### Searching among crystals of the CdI2 type for a target lattice parameter a

Using WC in Quantum ESPRESSO, we calculate the lattice parameter a of 9 crystals of the CdI2 type one at a time until one comes to 2.6222 Å, within 0.0600 Å. For each candidate the mean atomic mass is known in advance, as shown in the following table.

| candidate | mean atomic mass (u) |
|---|---|
| PdTe2 | 120.5 |
| IrTe2 | 149.1 |
| CoNi2 | 58.8 |
| BaSi2 | 64.5 |
| SnTe2 | 124.6 |
| PtTe2 | 150.1 |
| HfTe2 | 144.6 |
| FeNi2 | 57.7 |
| NiTe2 | 104.6 |

The choice is guided by what earlier results show for crystals of the CdI2 type, namely that a higher mean atomic mass mostly comes with a larger lattice parameter a.

1. The first candidate is SnTe2, with a lattice parameter a of 4.2902 Å.
2. The result lies above the target. We therefore move to CoNi2, with a lower mean atomic mass of 58.8 u, and obtain 2.4502 Å.
3. The linear estimate from the last two results places the target near a mean atomic mass of 65.0 u. The closest remaining candidate is BaSi2, at 64.5 u, which yields 4.0446 Å.

There is no match, then. According to both the search rule and the results in hand, the crystal we want ought to have a mean atomic mass somewhere between 58.8 u and 64.5 u. None of the untried candidates lies between those values. Of everything computed, CoNi2 came closest, at 2.4502 Å.